**Biaxial strain in the (110) plane required for a given density of NiO (rock salt)**

Target: a density of 6.750 g/cm³ for NiO (rock salt), within 0.010 g/cm³. Variable: biaxial strain in the (110) plane. Method: rigid-ion Morse in LAMMPS 22 Jul 2025. Runs are possible only at the following settings: -1.6, -0.8, 0, +0.8 and +1.6 %.

The search starts at −0.8 %, which gives 6.818 g/cm³. +0.8 % is chosen next because the value so far is too high and stretching a crystal usually lowers its density. It gives 6.674 g/cm³.

Fitting a straight line to the last two results puts the target near −0.04 %. The run is made at 0 %, the nearest available setting, and gives 6.746 g/cm³. This is within the tolerance of the target, and the search stops after three runs.